We ask what biaxial strain in the (0001) plane brings the density of NbSbBr (P3m1) to 6.794 g/cm³, allowing a deviation of 0.009 g/cm³. The answer is sought through calculations with vdW-DF-cx in SIESTA. It should be kept in mind that the available settings are restricted to -1, -0.5, 0, +0.5 and +1 %, and no calculation can be performed between or beyond them.

We begin at 0 %, where the calculation gives 6.842 g/cm³. It is known that stretching a crystal usually lowers its density. With the current value too high, this fixes the side on which the search must continue, and the run with +1 % returned 6.754 g/cm³.

Drawing a straight line through the last two points, one expects the target near +0.55 %. The run at +0.5 %, the nearest setting to this, yields 6.796 g/cm³. That is close enough to 6.794 g/cm³, so no further run is needed.